At which pressure does the lattice parameter b of Si3Ge2SnC2 (Cm) reach 3.1381 Å, within 0.0030 Å? Calculations with PBEsol in GPAW should answer this. Calculations can be done at 0, 1.5, 3 and 6 GPa and at no other setting.

Run one is at 0 GPa and yields 3.1513 Å. The value so far is too high. Since pressure usually shortens the lattice parameters, the next setting to try is 1.5 GPa. It gives 3.1373 Å. Good enough. The search is finished.